Our goal: tune the pressure until the lattice parameter a of Ba2CuTeSe6 (I4/m) comes to 6.7954 Å, to within 0.0030 Å. Each run is a PET-OMat-S calculation done in UPET. Keep in mind that runs are possible only at 0, 0.5, 1 and 1.5 GPa, and at no other setting.

First we try 1.5 GPa. The result is 6.7402 Å. The result is too low. It helps to recall that pressure usually shortens the lattice parameters. Following that, we try 1 GPa, which gives 6.7572 Å. From the last two runs, a linear estimate says about −0.12 GPa. We go to 0 GPa, as close as we can get, and the result is 6.7946 Å. This result is close enough to the target of 6.7954 Å, which ends the search.